# Search for a chosen effective electron mass among crystals of space group P3m1

Which of 15 crystals of space group P3m1 has an effective electron mass of 0.62 mₑ, within 0.07 mₑ? The effective electron mass is calculated for one candidate at a time, with PBE in SIESTA. The crystal structures had been relaxed with PBEsol before these calculations. The band gap of every candidate is known from earlier calculations. It is listed in the following table.

| candidate | band gap (eV) |
|---|---|
| Mg3BeO4 | 3.98 |
| ZnBeCd4Te4Se2 | 0.52 |
| Sc2AlGaP4 | 1.36 |
| ZrHfTiO6 | 1.94 |
| MgZnHgTe3 | 0.72 |
| Si7GeC8 | 1.96 |
| LaScO3 | 3.57 |
| Zn6Te2SeS3 | 0.62 |
| Y2GaBN4 | 0.82 |
| La2YScO6 | 3.58 |
| Y2ScAlGa4N8 | 1.95 |
| YScInN3 | 1.14 |
| NaAg2IBr2 | 1.63 |
| Zn5CdTe5Se | 0.65 |
| MgZn2CdO4 | 0.64 |

Among crystals of space group P3m1, a larger band gap mostly goes with a larger effective electron mass, according to earlier results. The search made use of this.

1. First, Zn5CdTe5Se is tried. It gives an effective electron mass of 0.11 mₑ.
2. The result is below the target. So the next candidate has a larger band gap: NaAg2IBr2, at 1.63 eV. It gives 0.23 mₑ.
3. The result is too low. The next crystal, Si7GeC8, has a larger band gap of 1.96 eV. It yields 0.36 mₑ.
4. This lies below the target. A larger band gap is needed. LaScO3 has 3.57 eV and gives 1.04 mₑ.

Of the values computed in four runs, the one for Si7GeC8 (0.36 mₑ) came closest. By those results and the search rule, the wanted crystal should have a band gap between 1.96 eV and 3.57 eV. No untried candidate falls there, so the search ends without a result.